Matching a target band gap within a set of crystals of two elements

Objective: one of 11 crystals of two elements with a band gap of 5.522 eV, to within 0.200 eV. Method: revPBE+D3(BJ) in PySCF 2.15.1, one candidate per run. Geometries were taken from a preceding PBEsol relaxation. The mean atomic mass of each candidate is known beforehand and listed below.

```
candidate    structure  mean atomic mass (u)
TeSe5               P1                  87.1
AlAs       zinc blende                  51.0
CdP4            P2_1/c                  47.3
AlN           wurtzite                  20.5
SiO2            P3_221                  20.0
KBr          rock salt                  59.5
GaN           wurtzite                  41.9
BN            wurtzite                  12.4
KCl          rock salt                  37.3
CdTe       zinc blende                 120.0
ZnS        zinc blende                  48.7
```

Candidates are ordered using a trend found earlier for crystals of two elements, in which a higher mean atomic mass mostly goes with a smaller band gap.

1. For SiO2, the first candidate, the calculated band gap is 6.991 eV.
2. The next candidate, KCl, has a higher mean atomic mass of 37.3 u, chosen because the last result was too high. Its result is 5.550 eV.

With this result, the crystal matching the target of 5.522 eV is found.